### Finding the strain along [1-100] under uniaxial stress that gives InAgO2 (R-3m) a target maximum zone-centre phonon frequency without LO shift

For InAgO2 (R-3m), the maximum zone-centre phonon frequency without LO shift should come to 605.03 cm⁻¹, within 0.40 cm⁻¹. Calculations with PBEsol in VASP 6.6.1 determine the strain along [1-100] under uniaxial stress needed. Calculations are available only at the following settings: -2.4, -1.2, 0, +1.2 and +2.4 %.

The first run, at 0 %, gives 600.80 cm⁻¹. The result falls short of the target. A second run at −1.2 %, needed to find the direction, yields 602.91 cm⁻¹. Drawing a straight line through the last two results puts the target near −2.4 %. At the nearest setting, −2.4 %, the result is 604.91 cm⁻¹. That falls within the tolerance, which ends the search. It took three runs in total.